**Search among crystals of space group C2/m for a target minimum direct gap**

This search looked among 8 crystals of space group C2/m for one with a minimum direct gap of 2.188 eV, within 0.060 eV. Candidates were calculated one after another using PBE in Quantum ESPRESSO. Before the search, the formation energy of each candidate was already known from earlier calculations:

```
candidate,formation energy (eV/atom)
MgMoPb2O6,-1.8087
Li2AgF3,-2.2346
YAl3O6,-3.0311
HfTiZn2O6,-2.4724
Li2Al3CuO6,-2.3569
NaAg4Br5,-0.6386
ScAlCu2O4,-2.1565
Ga2AsP,-0.2508
```

For crystals of space group C2/m, earlier results indicated that the minimum direct gap is mostly smaller where the formation energy is higher. This was used to pick candidates.

1. The first calculation, for HfTiZn2O6, gave a minimum direct gap of 2.559 eV.
2. The value exceeded the target, so the search moved to a higher formation energy, taking Li2AgF3 (-2.2346 eV/atom). It gave 2.221 eV.

The value was within the tolerance, so this crystal was taken as the result of the search.